The question here is which of 9 films with (11-20) faces reaches a density of states near the Fermi level of 1.6 states/eV per atom, give or take 0.1 states/eV per atom. We calculated the density of states near the Fermi level one candidate at a time, using PBEsol in Quantum ESPRESSO. For each candidate, the mean nearest-neighbour distance is known from previous calculations:

| candidate | crystal structure | film | mean nearest-neighbour distance (Å) |
|---|---|---|---|
| VSiC2(11-20) | P3m1 | 4.7 Å | 1.8431 |
| NiPd(11-20) | R-3m | 6.6 Å | 2.4815 |
| CoNi(11-20) | WC type | 7.4 Å | 2.3710 |
| FeNi(11-20) | R-3m | 7.4 Å | 2.3947 |
| CoRh(11-20) | WC type | 6.5 Å | 2.4455 |
| ZrHf(11-20) | WC type | 4.8 Å | 2.9445 |
| HfMoCN(11-20) | P3m1 | 4.5 Å | 2.0679 |
| SiGe2Pb(11-20) | P3m1 | 4.1 Å | 2.4410 |
| LiNiSeS(11-20) | P3m1 | 6.9 Å | 2.2718 |

To pick candidates, we used a trend from earlier results for films with (11-20) faces. There, a larger mean nearest-neighbour distance mostly comes with a higher density of states near the Fermi level. We started with CoNi(11-20), which gives 1.4 states/eV per atom. This is lower than we want, so we went to NiPd(11-20), whose mean nearest-neighbour distance of 2.4815 Å is larger. We get 1.6 states/eV per atom. This crystal fits the target of 1.6 states/eV per atom, and the search ends after two runs.